This search goes through 13 crystals that contain tin to find a minimum direct gap of 3.023 eV within 0.080 eV. The calculations use PBEsol+U in the unnamed code, one candidate at a time.

Previous calculations give the volume per atom of all candidates. They are shown in the following table.

| candidate | structure | volume per atom (Å³) |
|---|---|---|
| Ba2TiSnO6 | P4/mmm | 13.30 |
| SnSiO4 | F-43m | 22.37 |
| Ba2TiSnO6 | Fm-3m | 13.28 |
| Ba2ZrSnO6 | P4/mmm | 14.31 |
| Ca2TiSnO6 | P4/mmm | 12.22 |
| SnO2 | P4_2/mnm | 12.18 |
| TiSnPb2O6 | P4/mmm | 12.82 |
| SnSiO4 | Cmmm | 9.93 |
| Ba2ZrSnO6 | Fm-3m | 14.28 |
| Sr2TiSnO6 | P4/mmm | 12.62 |
| SnO2 | rutile | 12.18 |
| TiSnPb2O6 | Fm-3m | 12.79 |
| KLaSn2O6 | P4/mmm | 13.36 |

The choice of candidates is guided by earlier results for crystals that contain tin. In these, the minimum direct gap is mostly larger when the volume per atom is larger.

1. The first candidate is TiSnPb2O6 (Fm-3m), with a minimum direct gap of 2.574 eV.
2. The result is below the target. A larger volume per atom is chosen next: Ba2ZrSnO6 (Fm-3m), with 14.28 Å³, which gives 4.209 eV.
3. From a straight line through the last two results, the target lies at a volume per atom of about 13.20 Å³. The next candidate is Ba2TiSnO6 (Fm-3m), with 13.28 Å³. Its result is 2.997 eV.

This value is within the tolerance. The search ends with this crystal, after three runs.